Which of 12 crystals that contain cadmium has an effective hole mass of 0.17 mₑ, within 0.03 mₑ? To answer this, we run PBE calculations in GPAW 26.7.0, one candidate at a time.

Earlier calculations supply the minimum direct gap for all candidates, and I list them here.

```
candidate,structure,minimum direct gap (eV)
In2CdSe4,I-4,1.0
MgCdTe2,P-4m2,1.4
ZnCdTeSe,Pm,0.6
Mg3Cd5Te8,Amm2,1.2
In2CdS4,spinel,1.2
Zn2CdSe3,P3m1,0.7
Zn2CdHgTe4,Cm,0.4
Cs2CdFeGe6N6,Fm-3m,1.5
Li2ZnCdP2,R3m,0.9
Mg3Cd5Te8,Pm,1.1
CdPb2As2,Cmc2_1,0.5
Mg3CdSe2S2,P3m1,2.1
```

Earlier results for crystals that contain cadmium show that those with a larger minimum direct gap mostly have a larger effective hole mass. I use this to guide the choice.

The search opens with Mg3Cd5Te8 (Pm), which gives 0.25 mₑ.

This is above the target, so we pick a crystal with a smaller minimum direct gap next: In2CdSe4, with a minimum direct gap of 1.0 eV. It gives 0.28 mₑ.

With In2CdSe4, the result moves the wrong way, contrary to the rule of thumb. This shows that more than the minimum direct gap matters, so we keep searching. Because the result is too high, we move to a smaller minimum direct gap and choose Li2ZnCdP2 (0.9 eV). Its result is 0.19 mₑ.

That is close enough to 0.17 mₑ, and the search ends with this crystal.